### Finding the share of S replaced by Te at which WMoSe2S2 (Pm) reaches a chosen lattice parameter a

The aim here is a lattice parameter a of 5.755 Å for WMoSe2S2 (Pm), accurate to 0.010 Å, and the setting to vary is the share of S replaced by Te. All runs use PBE+D3(BJ) in GPAW 26.7.0. We should keep in mind that runs can only be made at the following settings: 0, 25, 50, 75 and 100 %.

Starting at 25 %, we find 5.620 Å.

We are too low, but one run does not show which direction raises the value. A second run at 75 % gives 5.759 Å. The result is close enough to the target of 5.755 Å, and no further runs are needed.